Among 12 crystals of space group C2/m, I wanted to find one with a transverse speed of sound of 3.0 km/s, allowing 0.1 km/s. Rather than calculating all of them, I computed the transverse speed of sound with PBEsol in VASP for one candidate after another. I list here the mean atomic mass of the candidates, a quantity already available for all of them.

<table>
<tr><th>candidate</th><th>mean atomic mass (u)</th></tr>
<tr><td>NbSb2</td><td>112.1</td></tr>
<tr><td>Sc5GaN6</td><td>31.5</td></tr>
<tr><td>Na3InCo2O6</td><td>33.1</td></tr>
<tr><td>BaSrCd4As4</td><td>97.4</td></tr>
<tr><td>Sr2HfSnO6</td><td>56.8</td></tr>
<tr><td>K2LaAlTe4</td><td>94.3</td></tr>
<tr><td>LuYO3</td><td>62.4</td></tr>
<tr><td>BaSn2PbS4</td><td>88.8</td></tr>
<tr><td>Na3Y2InS6</td><td>46.2</td></tr>
<tr><td>YAl2GaN4</td><td>33.6</td></tr>
<tr><td>Mg3SbAs</td><td>53.9</td></tr>
<tr><td>Al2Cu3RhO6</td><td>37.0</td></tr>
</table>

For crystals of space group C2/m, previous results indicate that the transverse speed of sound is mostly lower when the mean atomic mass is higher. This tells me which candidate to take next.

The search starts with K2LaAlTe4. Its transverse speed of sound is 1.8 km/s. This is too low, so I turned to a crystal with a lower mean atomic mass: LuYO3, whose mean atomic mass is 62.4 u. It gives 2.5 km/s. A straight line through the last two results puts the target at a mean atomic mass of about 39.6 u. Of the remaining candidates, Al2Cu3RhO6 comes nearest, at 37.0 u, and it gives 3.4 km/s. The straight line through the previous two points meets the target at a mean atomic mass near 48.3 u. I chose Na3Y2InS6, at 46.2 u, as the nearest remaining candidate and found 2.9 km/s. I stop here, since this crystal meets the target of 3.0 km/s.